For Al2O3 (R-3c), the share of Al replaced by Ga is sought at which the shear modulus equals 149.0 GPa to within 3.0 GPa. The shear modulus is calculated with r2SCAN using VASP 6.6.1. Only the settings 0, 25, 50, 75 and 100 % were available for the calculations.

The initial run at 0 % returned 168.4 GPa. Because the first run was made at the extreme setting and its result was too high, the search can proceed in one direction only. The run at 25 % followed and gave 148.4 GPa. This result falls within the accepted tolerance around the target of 149.0 GPa. No further setting was tested. Interpolating between the runs, exactly 149.0 GPa would be reached at about 24.3 %.